Goal: find among 9 crystals of three elements one with a band gap of 1.3 eV within 0.2 eV. Candidates are calculated one after another using LDA in GPAW. Geometry relaxation was done separately, using PBE. The table lists the mean atomic mass of all candidates, known beforehand.

```
candidate	structure	mean atomic mass (u)
ZrHfO4	Pc	55.6
Zn2GeO3	P3m1	41.9
Pb2TeS	P4/mmm	143.5
Si9SnC2	P3	33.0
Hf2Nb4C5	C2	71.7
Ti2GaCo3	P6_3/mmc	57.0
Al3GaO6	R-3	24.7
Zn2CuO3	P3m1	40.4
TaNbN2	Imm2	75.5
```

Known trend for crystals of three elements: as mean atomic mass rises, band gap mostly falls. The choice of candidates follows this.

The search starts with Ti2GaCo3, which gives 0.0 eV.

The value is too low, so the search moves to a lower mean atomic mass. Si9SnC2 has 33.0 u, and its result is 0.6 eV.

That is too low. Next comes a crystal with a lower mean atomic mass: Al3GaO6, at 24.7 u. It gives 4.6 eV.

No crystal found. Expected mean atomic mass: between 24.7 u and 33.0 u, going by the results and the rule used to guide the search. No candidate left to try lies in that interval. Best result was Si9SnC2, with 0.6 eV.